This search uses HSE06 in the unnamed plane-wave code to find the strain along [110] under uniaxial stress at which CaO (rock salt) reaches a transverse strain of -0.48 % within 0.05 %. Keep in mind that the search is limited to the settings -2.4, -1.2, +1.2 and +2.4 %, because runs can only be carried out at these.

At -2.4 %, the starting point, the calculation yields 0.53 %. The result so far is too high. Since a crystal that is stretched in one direction usually shrinks across it, the next setting should lie on the side that corrects this, so we ran +1.2 %, which gave -0.25 %. Assuming the result changes linearly through the last two runs, the target lies at about +2.3 %. Using the nearest possible setting, +2.4 %, we obtain -0.50 %. That is close enough to the target of -0.48 %, and no further runs were needed. In total the search took three runs.